At which strain along [001] under uniaxial stress does the phonon-limited electron mobility at 300 K across the stress of CdSe (zinc blende) reach 750.5 cm²/(V s), within 0.4 cm²/(V s)? This is determined here through PBEsol calculations in Quantum ESPRESSO. For the mobility, the bands were fitted to HSE06 in VASP, and the electron–phonon couplings come from a GGA in Quantum ESPRESSO. Results can be obtained at -2.4, -1.6, -0.8 and 0 %. Intermediate or additional settings are not available.

At -2.4 %, the initial calculation yields 758.0 cm²/(V s). An extreme setting was used for the first run, and the resulting value exceeded the target. The remaining settings all lie on one side of it. Of these, -1.6 % came next and gave 756.8 cm²/(V s). The change was in the right direction but insufficient. Continuing to 0 % yields 749.1 cm²/(V s). The results at -1.6 % and 0 % enclose the target. The next run, at -0.8 %, gives 750.7 cm²/(V s). With this result inside the tolerance, the search stops. An interpolation between the runs places the exact value of 750.5 cm²/(V s) at approximately -0.700 %.

The complete record of runs, in the order in which they were made, is as follows.

| strain (%) | phonon-limited electron mobility at 300 K across the stress (cm²/(V s)) |
|---|---|
| -2.4 | 758.0 |
| -1.6 | 756.8 |
| 0 | 749.1 |
| -0.8 | 750.7 |